**Screening crystals of three elements for a wanted value of the density**

Which of 12 crystals of three elements has a density of 3.2 g/cm³, within 0.2 g/cm³? The density is calculated for one candidate at a time with PET-MAD-S 1.6+D3(BJ) in UPET. For every candidate, the mean atomic mass is known in advance:

```
candidate	structure	mean atomic mass (u)
Cs2PdCl6	Fm-3m	65
GaInTe2	Pm	110
Ca2HN	P-3m1	24
K2AgP	Cmcm	54
MoTeSe	C2/m	101
NaGaTe2	I-42d	87
AlInP2	P3m1	51
ScAlN2	C2/m	25
BaMg2P2	P-3m1	50
Hg3SeS2	R3	124
ZrHfSe4	P-4m2	98
HfSn3O8	Cmmm	55
```

A guide for the search comes from earlier results for crystals of three elements. Within this group, a higher mean atomic mass mostly goes with a higher density.

We start with GaInTe2. Its density comes out as 5.6 g/cm³.

The value is too high. We move to a lower mean atomic mass and take Cs2PdCl6 (65 u), which gives 3.7 g/cm³.

Assuming a linear relation through the last two results, the target corresponds to a mean atomic mass of about 53 u. The remaining candidate closest to this is K2AgP, with a mean atomic mass of 54 u, and it yields 3.3 g/cm³.

The deviation is within the tolerance. The crystal sought has therefore been found after three runs.